At what strain along [001] under uniaxial stress does the transverse strain of HfTiCN (P4/mmm) reach 0.16 %, within 0.03 %? Calculations with r2SCAN in the unnamed code answer this. Only -1.6, -0.8, +0.8 and +1.6 % are open to calculation.

A first calculation at +1.6 % gives -0.30 %. So far the result is too low. We know that a crystal that is stretched in one direction usually shrinks across it. That points to +0.8 %, which gives -0.15 %. A straight line through the last two runs reaches the target near -0.85 %. The nearest available setting is -0.8 %, which gives 0.15 %. The target is 0.16 %, and this result lies within the tolerance. We stop here.